Finding the biaxial strain in the (10-10) plane that gives MgZnO2 (P3m1) a chosen band gap

The question now is at which biaxial strain in the (10-10) plane the band gap of MgZnO2 (P3m1) reaches 3.05 eV, to within 0.01 eV. I answer it with r2SCAN calculations in the unnamed code. Keep in mind that the only settings I am able to compute are -3, -2, -1 and 0 %.

At -2 % I obtain 3.10 eV.

That is too high, and a single run does not tell me which way to go, so I try -3 % next. This gives 3.15 eV.

Drawing a straight line through the last two results, I expect the target near -1.0 %. I take the closest available setting, -1 %, and get 3.05 eV.

This is close enough to the target of 3.05 eV, and the search ends after three runs.